An electron affinity of 4.05 eV, to within 0.05 eV, is the aim of a search among 9 films with (11-20) faces. Candidates are calculated one at a time with PBE+D4 in CP2K. The crystal structures had been relaxed beforehand with PBE. The candidates are listed below together with their band gap, taken from earlier calculations.

```
candidate            crystal structure                    film  band gap (eV)
Al8BiSbAs4P2(11-20)                  –  8 Å, Bi at the surface          0.934
GaCuAsBr(11-20)                    R3m                   4.1 Å          1.724
BaMg2P2(11-20)                   P-3m1                   8.8 Å          1.488
AlGa3SbAs3(11-20)                 P3m1                  10.3 Å          0.962
HgCdSe2(11-20)                    P3m1                   6.6 Å          1.446
TeO3(11-20)                       R-3c                  10.1 Å          0.161
SrMg2Bi2(11-20)                  P-3m1                   4.8 Å          1.378
Sb(11-20)                         R-3m                   6.6 Å          0.288
ZnHgTeSe(11-20)                    R3m                   8.8 Å          1.084
```

For films with (11-20) faces, a larger band gap has mostly been found together with a smaller electron affinity. The next candidate is chosen on this basis.

For TeO3(11-20), taken first, the electron affinity is found to be 8.51 eV. This is too high, so a crystal with a larger band gap is taken next: BaMg2P2(11-20), with 1.488 eV. It gives 2.71 eV. A band gap of about 1.181 eV is estimated for the target by a straight line through the last two points. ZnHgTeSe(11-20), with 1.084 eV, comes nearest and yields 4.05 eV. The target is met by this crystal, so no further candidates are examined.